**Crystals of space group Cm that contain phosphorus screened for a target transverse speed of sound**

Among 9 crystals of space group Cm that contain phosphorus, the task is to find one with a transverse speed of sound of 2.260 km/s, within 0.060 km/s. The transverse speed of sound is calculated with MACE-MPA-0 in MACE, one candidate at a time.

The following table gives the mean nearest-neighbour distance of the candidates, based on earlier calculations.

```
candidate	mean nearest-neighbour distance (Å)
AlGa3In2As3P3	2.45
Ga2In4SbAs2P3	2.53
GaIn5As5P	2.59
Al3AsP2	2.39
AlSbP2	2.43
Al4As2PN	2.17
AlGa5As2P4	2.39
AlB5As2P4	2.02
Al2Ga6As7P	2.45
```

Earlier results for crystals of space group Cm that contain phosphorus show that those with a larger mean nearest-neighbour distance mostly have a lower transverse speed of sound. This guides the choice of candidates. We start with Al2Ga6As7P, which gives 2.786 km/s. The result is above the target. We therefore move to a crystal with a larger mean nearest-neighbour distance, namely GaIn5As5P (2.59 Å), which gives 2.168 km/s. A straight line through the last two results puts the target at a mean nearest-neighbour distance of about 2.57 Å. Of the candidates left, Ga2In4SbAs2P3 comes nearest, at 2.53 Å, and it gives 2.270 km/s. This is the crystal the search was looking for.